Finding the strain along [010] under uniaxial stress that gives W2MoSi4Ge2 (Cm) a chosen density

The aim of this experiment is to find the strain along [010] under uniaxial stress at which W2MoSi4Ge2 (Cm) has a density of 9.85 g/cm³, with a tolerance of 0.01 g/cm³. The runs use PBEsol in the unnamed code. Calculations are available only at the following settings: -4.5, -3, -1.5 and 0 %.

Run 1 is made at 0 %. It gives 9.62 g/cm³. Because stretching a crystal usually lowers its density, a result that is too low tells us which side to search next. The protocol takes -1.5 % and obtains 9.70 g/cm³.

A linear estimate from the last two points puts the target near -4.3 %, so the run is made at -4.5 %, the closest setting available, and gives 9.85 g/cm³. This is within tolerance: -4.5 % gives 9.85 g/cm³, close enough to 9.85 g/cm³. That concludes the search after three runs.